Aim: to find which of 11 crystals of space group P4/mmm has a bulk modulus of 99 GPa, within 9 GPa. The bulk modulus is calculated with LDA in SIESTA, one candidate at a time.

The candidates and their volume per atom, as obtained in earlier calculations, are set out below.

```
candidate  volume per atom (Å³)
ScTaPb2O6                  13.0
HfNbC2                     11.4
NiRu                       11.6
AlInAs2                    20.5
ScGaN2                     10.3
SrAgO2                     14.1
Al2Co                      14.2
ZrTaC2                     11.5
Li3Sb                      17.4
AlPbS2F                    17.0
FeNi                       10.3
```

Earlier results for crystals of space group P4/mmm show that those with a larger volume per atom mostly have a lower bulk modulus. This guides the choice of candidates.

The search starts with SrAgO2, which gives 120 GPa.

Since the value lies above the target, Al2Co is chosen for its larger volume per atom of 14.2 Å³. Its result is 141 GPa.

For Al2Co the value moved in the wrong direction. The volume per atom is thus not the only factor, and further candidates are calculated. Since the value lies above the target, AlPbS2F is chosen for its larger volume per atom of 17.0 Å³. Its result is 98 GPa.

The result matches the target of 99 GPa, so this crystal is the one looked for, found after three runs.